## Screening crystals that contain phosphorus for a target Debye temperature

We sought, among 12 crystals that contain phosphorus, a crystal with a Debye temperature of 348 K to within 10 K. Candidates were calculated one after another with PET-OMat-S using UPET 0.3.1.

Values of the volume per atom from earlier calculations are collected for all candidates in the following table.

| candidate | structure | volume per atom (Å³) |
|---|---|---|
| Al3SbAsP | C222_1 | 24.6 |
| AlIn7P8 | P-42m | 25.6 |
| AlGaPN | Pmm2 | 15.5 |
| In4SbAs2P | Cmmm | 24.4 |
| AlGa2SbP2 | P3m1 | 23.6 |
| AlGaInP3 | P3m1 | 22.7 |
| AlGa2In3P6 | Pm | 23.5 |
| In2AsP | I-42d | 28.0 |
| K4BeAsP | R3m | 33.9 |
| MgCdSn2P4 | I-4 | 25.9 |
| TaNbP2 | Pc | 16.0 |
| Zn2Pb2As3P | C2 | 26.9 |

For crystals that contain phosphorus, earlier results indicate that the Debye temperature is mostly lower where the volume per atom is larger. The search made use of this relation.

The search started with In4SbAs2P, whose Debye temperature comes out as 200 K.

The value lies below the target. The next candidate, TaNbP2, has a smaller volume per atom of 16.0 Å³ and gives 472 K.

Since the result is too high, AlGaInP3, whose volume per atom is larger at 22.7 Å³, was calculated next, giving 382 K.

With the value above the target, the search moved to AlGa2SbP2, a crystal with a larger volume per atom (23.6 Å³), which gives 341 K.

This crystal thus satisfies the target of 348 K within the tolerance and is the one sought.